Finding the right biaxial strain in the (001) plane for a chosen mean nearest-neighbour distance in Fe (bcc)

The goal is a mean nearest-neighbour distance of 2.4659 Å for Fe (bcc), give or take 0.0020 Å. The question is what biaxial strain in the (001) plane gets there. We use PET-OMat-S calculations in UPET to find out. Runs were possible at a fixed set of settings only. These were -2, -1, 0, +1 and +2 %.

The first run is at 0 %. It gives 2.4547 Å. The search tries +2 % next and gets 2.4756 Å. The reason for this choice is simple. The value was too low, and stretching a crystal usually moves its atoms apart. A straight line through the last two runs hits the target at about +1.1 %. The nearest available setting is +1 %. It gives 2.4650 Å. This is close enough to the target of 2.4659 Å. The search stops after three runs.